**Screening films that contain indium for a target surface energy**

We searched among 9 films that contain indium for one with a surface energy of 0.640 J/m², within 0.030 J/m², calculating the surface energy with r2SCAN in VASP 6.6.1 for one candidate at a time.

Earlier calculations provide the mean nearest-neighbour distance for each candidate, and these values are collected in the following table.

| candidate | crystal structure | film | mean nearest-neighbour distance (Å) |
|---|---|---|---|
| In4Au(110) | Ccce | 8.5 Å | 2.833 |
| Al2GaInSb2P2(010) | Cm | 8.3 Å | 2.449 |
| AlInAsP(11-20) | P3m1 | 4.1 Å | 2.373 |
| AlGa2InP4(010) | Cm | 3.9 Å | 2.310 |
| GaIn3Sb2As2(010) | Cm | 6.6 Å | 2.601 |
| InSb(10-10) | wurtzite | 15.9 Å | 2.816 |
| Ga2InAs3(010) | Cmc2_1 | 3.5 Å | 2.437 |
| Sc4InN5(110) | I4/mmm | 6.8 Å | 2.214 |
| LiInO2(110) | I4_1/amd | 7.7 Å | 2.037 |

The choice of candidates was guided by earlier results for films that contain indium, in which a larger mean nearest-neighbour distance mostly goes together with a lower surface energy. We began with Al2GaInSb2P2(010), for which the calculation yields 0.469 J/m². This is below the target, so we turned to a crystal with a smaller mean nearest-neighbour distance, namely AlInAsP(11-20) (2.373 Å), which gives 0.598 J/m². A straight line through the last two results puts the target at a mean nearest-neighbour distance of about 2.348 Å. Of the candidates left, AlGa2InP4(010) comes nearest, with 2.310 Å. It gives 0.641 J/m². The crystal thus meets the target of 0.640 J/m² within the tolerance and is the one the search was aimed at.